At which pressure does the density of Ba2ZrTiO6 (P4/mmm) come to 6.114 g/cm³, within 0.030 g/cm³? This was determined from PBE+U calculations in SIESTA. Within this study, runs can be made at 0, 4, 8 and 16 GPa and at no other setting.

Starting from 0 GPa, we obtain 5.967 g/cm³. At this stage the result was too low. It is known that pressure raises the density, so 4 GPa was chosen next, giving 6.117 g/cm³. No further settings were tried, as this value falls within the tolerance. The search thus required two runs.